The question is at which pressure the band gap of H4CSN2 (Pnma) reaches 3.062 eV, within 0.030 eV. Calculations with vdW-DF in SIESTA 5.4.2 are used to answer it. The crystal structures were relaxed beforehand with HSE06+D3. No settings other than 0, 2, 4, 6 and 8 GPa can be run.

A first run at 0 GPa gives 3.406 eV.
The opening run, at an outermost setting, returned a value above the target. All remaining candidates lie on one side of it. The search continues with 4 GPa, which gives 3.059 eV.
The target of 3.062 eV is thus met within the tolerance. The search ends after two runs.
Interpolation between the calculated points gives about 3.97 GPa for a value of exactly 3.062 eV.